Si2Ge3Sn2C (R3m): volume per atom controlled by biaxial strain in the (0001) plane

The target is a volume per atom of 20.51 Å³ for Si2Ge3Sn2C (R3m), to within 0.05 Å³. The setting varied is biaxial strain in the (0001) plane, and each run uses PBEsol in VASP. Runs exist for -3, -2, -1 and 0 % only.

The first run, at 0 %, gives 21.46 Å³. Given that stretching a crystal usually gives it more volume, and that the present result is too high, the search continues with −1 %. The value there is 21.12 Å³.

Drawing a straight line through the two latest results puts the target near −2.8 %. At −3 %, the nearest setting, the result is 20.48 Å³. The search is complete after three runs, since the result lies within the tolerance.